**Finding the biaxial strain in the (0001) plane at which Al (hcp) reaches a target mean nearest-neighbour distance**

Calculations with SevenNet-l3i5 in SevenNet were used to determine the biaxial strain in the (0001) plane at which Al (hcp) attains a mean nearest-neighbour distance of 2.78 Å, within 0.01 Å. Only the settings -2.4, -1.6, -0.8 and 0 % are accessible in the present set of runs.

We started at 0 %, which gives 2.83 Å. At this stage the result was too high. It is known that stretching a crystal usually moves its atoms apart, so −0.8 % was chosen next, giving 2.80 Å. The linear estimate from the last two runs is about −1.33 %. Choosing the nearest setting, −1.6 %, gives 2.78 Å. No further settings were tried, as this value falls within the tolerance. The search thus required three runs.

The runs described above are listed below in the order in which they were performed.

| strain (%) | mean nearest-neighbour distance (Å) |
|---|---|
| 0 | 2.83 |
| −0.8 | 2.80 |
| −1.6 | 2.78 |